Calculations with vdW-DF-cx in SIESTA were used to find the strain along [010] under uniaxial stress giving AgPtMo2 (Pmm2) a Fermi velocity of 4.063 ×10⁵ m/s, within 0.008 ×10⁵ m/s. The crystal structures had been relaxed with LDA beforehand. Only the settings -3.6, -2.4, -1.2 and 0 % were available for the runs.

The first run, at 0 %, gave 3.937 ×10⁵ m/s. After the first run at an extreme setting gave a value that was too low, the search was limited to settings on one side. The result for -1.2 % was 3.991 ×10⁵ m/s. A straight line through the last two runs reached the target at about -2.8 %. The nearest setting available, -2.4 %, gave 4.039 ×10⁵ m/s. Still short of the target after a step in the right direction, the search continued to -3.6 %. It gave 4.080 ×10⁵ m/s. Between the neighbouring settings -3.6 % and -2.4 % the result passed through 4.063 ×10⁵ m/s, but no available setting came within the tolerance. The closest result, 4.080 ×10⁵ m/s, came from -3.6 %. A linear estimate put the crossing at about -3.1 %.

A record of all runs, in the order in which they were performed, is given below.

```
strain (%)  mean Fermi velocity (×10⁵ m/s)
0                                    3.937
-1.2                                 3.991
-2.4                                 4.039
-3.6                                 4.080
```